### Setting the ionisation energy of BP (wurtzite) with the thickness of a film with (10-10) faces: a worked example

Our task concerns BP (wurtzite). We look for the thickness of a film with (10-10) faces at which its ionisation energy is 5.032 eV, within 0.010 eV. The calculations use PBE+D4 and run in CP2K 2026.2. Keep in mind how the structures were prepared. They were relaxed earlier with PBEsol. Keep in mind that only a few settings are available. They are 8.3, 11, 13.8 and 16.5 Å.

Our starting point is 11 Å. There the calculation gives 5.108 eV.

The target is lower than this. With only one run, the direction is unknown. So we also calculate at 13.8 Å, which yields 5.038 eV. We are done. The run at 13.8 Å gives 5.038 eV, close enough to 5.032 eV. In total we needed two runs.